We want to find the strain along [100] under uniaxial stress at which Ta3NbO10 (Amm2) has a minimum direct gap of 2.709 eV, within 0.005 eV. The runs are done with PBE, using VASP 6.6.1. Before these calculations, the structures had been relaxed with a different method, PBEsol. The calculations are limited to a fixed set of settings, namely 0, +0.5, +1 and +1.5 %, and no values in between are available.

At 0 %, the starting point, the result is 2.808 eV. With the first run at one end of the range and its value too high, there is only one direction left to search. +0.5 % comes next and yields 2.773 eV. From a linear estimate based on the last two runs, the target should lie near +1.41 %. The run at +1.5 %, as close as the settings allow, gives 2.708 eV. This result is within the tolerance, so the search is finished.